We want the biaxial strain in the (010) plane at which the minimum direct gap of Zr2TiGeO8 (Cm) reaches 3.50 eV, within 0.01 eV. r2SCAN calculations in VASP 6.6.1 answer this. The runs exist for -3.6, -2.4, -1.2 and 0 %, and for no other settings.

We begin with 0 %. This gives 3.43 eV. With the first run placed at the extreme end of the range and its result too low, the search could only move in one direction. -2.4 % was therefore tried next, giving 3.57 eV.

A straight line through the last two runs reaches the target at about -1.2 %. The nearest available setting is -1.2 %. It gives 3.50 eV. This meets the target of 3.50 eV. The search ends.